# Al2O3 (R3m): minimum direct gap controlled by biaxial strain in the (0001) plane

We look for the biaxial strain in the (0001) plane that brings the minimum direct gap of Al2O3 (R3m) to 4.443 eV, within 0.030 eV, using PBE calculations in CP2K. Only the settings -3, -2, -1 and 0 % are available for runs.

At 0 % the first run gives 4.052 eV.

Since the first run sat at one end of the range and came out too low, only the settings on the opposite side are left. −1 % is next and gives 4.242 eV.

A linear estimate from the last two runs gives about −2.1 %. The next run uses the nearest setting, −2 %, and gives 4.438 eV.

This matches the target of 4.443 eV within the tolerance, so the search ends after three runs.